## Locating the share of Ti replaced by Cr that yields a desired lattice parameter b for Ti8CN3 (C222)

At which share of Ti replaced by Cr does the lattice parameter b of Ti8CN3 (C222) reach 7.53 Å, within 0.07 Å? We answer this with PBE calculations in SIESTA. The accessible settings are restricted to 0, 12.5, 75 and 100 %.

The search begins at 12.5 %, with a result of 8.79 Å.

This is too high, and one run does not show which direction lowers it. A second run at 100 % gives 7.54 Å.

This lies within the tolerance, and the search ends after two runs.